The thickness of a hydrogen-capped film with (001) faces at which Sn (diamond) attains an electron affinity of 4.05 eV, within 0.02 eV, is sought through calculations with PBEsol in Quantum ESPRESSO. Results are available solely for 4.9, 6.5, 8.2 and 9.8 Å.

The search starts at 6.5 Å, with 3.88 eV. As the value is too low and the trend unknown, a second run at 9.8 Å yields 4.19 eV. The runs at 6.5 Å and 9.8 Å enclose the target, and 8.2 Å, lying between them, gives 4.05 eV. As this lies within the tolerance, no further runs are needed. The search took three runs.

The runs described above are listed below in the order performed.

\begin{tabular}{lr}
\hline
thickness (Å) & electron affinity (eV) \\
\hline
6.5 & 3.88 \\
9.8 & 4.19 \\
8.2 & 4.05 \\
\hline
\end{tabular}